### Search among crystals of space group R-3m that contain phosphorus for a target elastic constant C11

Candidates are taken from 13 crystals of space group R-3m that contain phosphorus and calculated one by one with MACE 0.3.16 at the MACE-MPA-0 level, until one has an elastic constant C11 within 7.0 GPa of 151.8 GPa. The volume per atom of each candidate is known from earlier calculations:

| candidate | volume per atom (Å³) |
|---|---|
| Ga2AsP | 17.81 |
| BaAu4P2 | 21.55 |
| Hf5P4C | 16.53 |
| In2AsP | 22.22 |
| Ca2MgP2O8 | 11.37 |
| Ce2AsP | 25.37 |
| CaLaPO | 22.60 |
| Al6P2C3 | 14.40 |
| LaMgPO | 19.60 |
| Zr5P3C2 | 15.97 |
| CaZrP2 | 21.32 |
| Al2AsP | 17.21 |
| Mg2PBr | 22.01 |

Among crystals of space group R-3m that contain phosphorus, a larger volume per atom has mostly gone with a lower elastic constant C11 in earlier results, and the search uses this.

The first candidate is Hf5P4C. Its elastic constant C11 is 260.1 GPa.

This is too high, so a crystal with a larger volume per atom is next: CaLaPO, with 22.60 Å³. It gives 96.8 GPa.

Linear estimate from the last two results: volume per atom ≈ 20.56 Å³. Nearest remaining candidate: CaZrP2 (21.32 Å³), result 154.0 GPa.

This is the crystal being searched for, and the search ends.